## Which of the films that contain antimony has the surface energy we want

Among 10 films that contain antimony, we want the one that reaches a surface energy of 0.460 J/m², within 0.010 J/m². We compute the surface energy with PBEsol in VASP 6.6.1, one crystal after another. Earlier calculations tell us the mean nearest-neighbour distance of all the candidates. Let us write them down.

\begin{tabular}{lrrr}
\hline
candidate & crystal structure & film & mean nearest-neighbour distance (Å) \\
\hline
GaIn2SbAs2(010) & Imm2 & 6.4 Å & 2.5641 \\
AlGaSbP(11-20) & P3m1 & 8.2 Å & 2.4157 \\
Al3Ga3Sb2As3P(010) & Cm & 12.3 Å & 2.4449 \\
Al2SbAs(010) & Cm & 10.6 Å & 2.6385 \\
Ga2InBiSb2(11-20) & P3m1 & 8.9 Å & 2.6892 \\
LaZnSbO(100) & P4/nmm & 6.3 Å & 2.4459 \\
Al3Sb2P(100) & Imm2 & 10.5 Å & 2.4544 \\
BiSb(001) & P2/c & 12.8 Å & 2.9322 \\
BSbO4(100) & I-4 & 4.8 Å & 1.5034 \\
MgSb2(001) & P2\_1/m & 8.4 Å & 2.8740 \\
\hline
\end{tabular}

If we look at earlier results for films that contain antimony, a larger mean nearest-neighbour distance mostly comes with a lower surface energy. We choose the next candidate with that in mind.

Our first calculation, for Al3Ga3Sb2As3P(010), gives a surface energy of 0.656 J/m².

Since we're above the target, we try MgSb2(001), with its larger mean nearest-neighbour distance of 2.8740 Å. It gives 0.459 J/m².

Here we find it: this is the crystal we are after.